## Identifying, among crystals of space group Cmme, a crystal with the required volume per atom

Among 9 crystals of space group Cmme, we seek one whose volume per atom is 11.72 Å³ within 0.20 Å³, calculating candidates one by one with PBE+U in VASP.

Each candidate's mean atomic mass is known from the outset and appears in the table that follows.

```
candidate	mean atomic mass (u)
CaFeB3O7	20.03
MnBiF6	47.24
LaVSn2O7	49.02
HoCrSi2O7	35.01
CrCdB3O7	25.74
LuCoSi2O7	36.55
YCrSi2O7	28.10
SrCrB3O7	23.67
K2LiFeO3	27.00
```

In earlier results for crystals of space group Cmme, the mean atomic masses and volumes per atom have mostly risen together, a higher mean atomic mass usually meaning a larger volume per atom. The selection follows this pattern.

1. For CrCdB3O7, the first crystal calculated, the volume per atom is 9.02 Å³.
2. As the result falls short of the target, the next candidate should have a higher mean atomic mass. LuCoSi2O7, with 36.55 u, yields 10.37 Å³.
3. A linear estimate places the target at a mean atomic mass of about 47.36 u, and the remaining candidate nearest to it is MnBiF6, whose mean atomic mass is 47.24 u. Its result is 13.66 Å³.

After three runs, the search ends without a match. The rule that guided it, together with the values obtained, points to a mean atomic mass between 36.55 u and 47.24 u for a target of 11.72 Å³, but no candidate left untried lies in that range. Of the crystals computed, LuCoSi2O7 came closest, with 10.37 Å³.